We searched 12 films with (001) faces for one with an ionisation energy of 3.692 eV (within 0.200 eV). Candidates were calculated one after another with LDA in CP2K 2026.2. We did not relax the structures again. They had been relaxed earlier with PBEsol. The table below lists the band gap of each candidate, taken from earlier calculations.

| candidate | crystal structure | film | band gap (eV) |
|---|---|---|---|
| Sc2SnO5(001) | Cmcm | 15.7 Å | 3.23 |
| Sc2GaN3(001) | I4/mmm | 13.2 Å | 0.17 |
| Sc2AlN3(001) | Immm | 18.3 Å | 0.54 |
| RbCl(001) | rock salt | 16.3 Å | 4.53 |
| Ga2AsP(001) | C2/m | 6.7 Å | 0.55 |
| CaMgO4(001) | P2_1/c | 10.3 Å | 3.05 |
| PbGeO3(001) | C2/m | 13.4 Å | 1.24 |
| Mg2ZnO3(001) | I4/mmm | 12.7 Å | 2.06 |
| TiGe2O6(001) | C2 | 17.3 Å | 3.81 |
| PbSO3(001) | Pnma | 6.8 Å | 3.23 |
| SiGeO4(001) | P2_1 | 21.1 Å | 2.54 |
| SiGeN2O(001) | P2_1 | 14.4 Å | 2.81 |

Among films with (001) faces, a larger band gap had mostly gone with a higher ionisation energy in earlier results, and we chose candidates accordingly.

We started with SiGeN2O(001), which gave 6.835 eV.

This was too high, so a crystal with a smaller band gap came next: Sc2GaN3(001), whose band gap is 0.17 eV. It gave 3.866 eV.

It was within the tolerance, so this crystal was the one sought and the search stopped.